CdZnS2 (Ima2): adjusting biaxial strain in the (100) plane to reach a given volume per atom

We looked for the biaxial strain in the (100) plane that brings the volume per atom of CdZnS2 (Ima2) to 22.24 Å³ (tolerance 0.05 Å³), calculating with PBE in VASP. Only -4.5, -3, -1.5 and 0 % can be used as settings for the runs.

At 0 % the result is 23.02 Å³. So far the result is too high, and stretching a crystal usually gives it more volume. That points to -1.5 %, which gives 22.64 Å³.

Drawing a straight line through the last two results suggests about -3.1 %. The nearest setting we can use is -3 %, giving 22.27 Å³. This is close enough to 22.24 Å³, and the search ends after three runs.